# Finding the biaxial strain in the (001) plane that gives Sc2GeTe2Se2 (Imm2) a chosen volume per atom

Let's find the biaxial strain in the (001) plane at which the volume per atom of Sc2GeTe2Se2 (Imm2) hits 24.08 Å³, within 0.09 Å³. We use Quantum ESPRESSO 7.5 with LDA for each run. The list of possible settings is short: -3, -2, -1 and 0 %. Nothing outside that list can be run.

We begin at 0 %, which gives 24.67 Å³. The value so far is too high. We know that stretching a crystal usually gives it more volume, so the next setting should be on the side this points to. That is -2 %, and it gives 23.81 Å³. From the last two runs, a linear estimate says about -1.4 %. We go to -1 %, as close as we can get, and the result is 24.24 Å³. So the search ends without a setting that works. The results for -2 % and -1 % sit on either side of 24.08 Å³, and each is outside the tolerance. Of the two, -1 % comes closest, with 24.24 Å³. Drawing a straight line between them, we would reach the target at roughly -1.4 %.